Suppose we need the density of states near the Fermi level of MoP2 (Cmc2_1) to be 0.29 states/eV per atom, to within 0.01 states/eV per atom. At which share of Mo replaced by Ag does that happen? Calculations with v2-sregTM in VASP 6.6.1 can tell us. One detail to keep in mind is that the crystal structures were relaxed with r2SCAN before these calculations were made. In this tutorial, the only settings we can run are 0, 8.33, 12.5 and 25 %.

Starting at 8.33 %, the result is 0.23 states/eV per atom.

Too low so far. One run is not enough to tell the direction, so the next calculation is at 0 %, giving 0.18 states/eV per atom.

From the last two runs, a linear estimate puts the target at roughly 18.3 %. We take 12.5 %, the nearest available setting, and obtain 0.29 states/eV per atom.

Here the result matches the target of 0.29 states/eV per atom within the tolerance, and the search ends.